### Finding the right strain along [001] under uniaxial stress for a chosen transverse strain in BaTiO3 (P4mm)

Calculations with PBEsol, run in VASP 6.6.1, are used here to find the strain along [001] under uniaxial stress that brings the transverse strain of BaTiO3 (P4mm) to 0.106 % within 0.020 %. Not every setting is open to calculation. Runs can be carried out at -1, -0.5, +0.5 and +1 % only.

The search opens at +1 %, with a result of −0.214 %.
It is well established that a crystal that is stretched in one direction usually shrinks across it. Given that the current value is too low, +0.5 % is the natural next choice, and it yields −0.108 %.
Going by a straight line through the last two runs, the target should be near −0.51 %. The nearest setting, −0.5 %, produces 0.112 %.
That is within the tolerance, so the search ends after three runs.